ZrAl3 (I4/mmm): search over pressure for a target mean nearest-neighbour distance

Goal: a mean nearest-neighbour distance of 2.6965 Å for ZrAl3 (I4/mmm), within 0.0050 Å, by tuning the pressure. Calculations: LDA in CP2K 2026.2. For this, I am restricted to runs at 0, 5, 10 and 15 GPa.

Run 1 at 0 GPa: 2.7899 Å. The current value is too high, and pressure usually brings the atoms closer together. That points me to 5 GPa, which came out at 2.7525 Å. Still short of the target after a step the right way. I tried 15 GPa, further on: 2.6943 Å. Good enough: the result is within tolerance, and I made three runs in total.